## Search over the pressure for a target change in volume per atom of AlBSbP (P3m1)

Calculations with r2SCAN in GPAW are used to find the pressure at which AlBSbP (P3m1) has a change in volume per atom of -8.7 %, to within 0.4 %. Calculations are available for 3, 6, 9 and 12 GPa only.

Starting at 9 GPa, a value of -7.9 % is obtained. The value exceeds the target, but the direction of change cannot be told from a single run. A further run at 6 GPa gives -5.6 %.

The change moved the value away from the target. A run on the other side, at 12 GPa, gives -9.9 %. The results for the neighbouring settings 9 GPa and 12 GPa bracket the target of -8.7 %, and no setting in between is available. Neither is within the tolerance. 9 GPa is closest, with -7.9 %. By linear interpolation the target corresponds to about 10.2 GPa.

Each run described above is listed in the table, in order of execution.

| pressure (GPa) | change in volume (%) |
|---|---|
| 9 | -7.9 |
| 6 | -5.6 |
| 12 | -9.9 |